Locating the strain along [001] under uniaxial stress at which LaPd2Ge2 (I4/mmm) reaches a target volume per atom

We want to find the strain along [001] under uniaxial stress at which LaPd2Ge2 (I4/mmm) has a volume per atom of 18.861 Å³, give or take 0.007 Å³. The runs use PBEsol in Quantum ESPRESSO. For this question the available settings are -4.5, -3, -1.5 and 0 %. Intermediate values cannot be run.

The search begins at 0 %, with a result of 18.970 Å³. The result so far is too high, and stretching a crystal usually gives it more volume. On that basis the search continues with -1.5 %, which returns 18.912 Å³. A linear estimate from the last two runs puts the target near -2.8 %. We run at -3 %, the closest setting available, and get 18.863 Å³. The result lies within the tolerance, which completes the search after three runs.